Among 10 crystals that contain antimony, we look for one with a longitudinal speed of sound of 2.71 km/s, to within 0.03 km/s. Each candidate is calculated in turn, with PET-OMat-S in UPET 0.3.1. The table lists the mean nearest-neighbour distance of each candidate, as known from earlier calculations.

```
candidate             mean nearest-neighbour distance (Å)
NaFeSb2O6 (R3)                                      2.038
NiAuSb2 (P-3m1)                                     2.683
Cs2AgSbBr6 (Fm-3m)                                  3.070
Al3In2Sb4P (R3m)                                    2.643
Mn2PbSb (P-6m2)                                     2.782
MgSnSbP (I2_12_12_1)                                2.648
Ga8Sb7P (P3m1)                                      2.595
MnCrSbP (P3m1)                                      2.472
Ni3Sn2BiSb (Cm)                                     2.620
In3SbP2 (P3m1)                                      2.642
```

Earlier results for crystals that contain antimony show that those with a larger mean nearest-neighbour distance mostly have a lower longitudinal speed of sound. We use this to guide the choice.

We begin with Ni3Sn2BiSb, which gives 3.89 km/s. Above the target, so we choose Cs2AgSbBr6, whose mean nearest-neighbour distance of 3.070 Å is larger, and obtain 2.72 km/s. This crystal meets the target, and we stop after two runs.